Which of 13 crystals that contain gold reaches a density of 11.90 g/cm³, within 0.30 g/cm³? We compute candidates one by one using PBEsol in VASP. Known beforehand for all candidates, the mean atomic mass is:

| candidate | structure | mean atomic mass (u) |
|---|---|---|
| AgAuI2 | R3m | 140 |
| Al4Ag3AuO8 | Imm2 | 47 |
| Au12Bi3Sb | Fmm2 | 195 |
| AlInAu2O4 | R-3m | 75 |
| NaAu2 | cubic Laves | 139 |
| In2AuSb | F-43m | 137 |
| InAgAu2 | I-4m2 | 154 |
| Ni3Au | Fm-3m | 93 |
| MgZn2Au | Heusler | 88 |
| Au2Sn | I4/mcm | 171 |
| AuAsF4 | Pmn2_1 | 58 |
| Cu2AuSn | Heusler | 111 |
| TlAuBi2 | P4/mmm | 205 |

For crystals that contain gold, earlier results link a higher mean atomic mass to a higher density in most cases. That guides which candidate comes next.

Starting candidate Al4Ag3AuO8. Result: 7.15 g/cm³. We need a higher value and turn to In2AuSb, with a higher mean atomic mass of 137 u. It returns 9.71 g/cm³. Since the value is too low, we try Au2Sn, which has a higher mean atomic mass (171 u). Result: 13.62 g/cm³. We fit a straight line to the last two results and find a mean atomic mass of about 156 u. Among the rest, InAgAu2 (154 u) is nearest. It gives 14.37 g/cm³. This does not fit the rule of thumb: InAgAu2 lands further from the target. Other things besides the mean atomic mass matter, so we keep searching. Since the value is too high, we try NaAu2, which has a lower mean atomic mass (139 u). Result: 11.68 g/cm³. This crystal is the one the search looks for, so it stops here.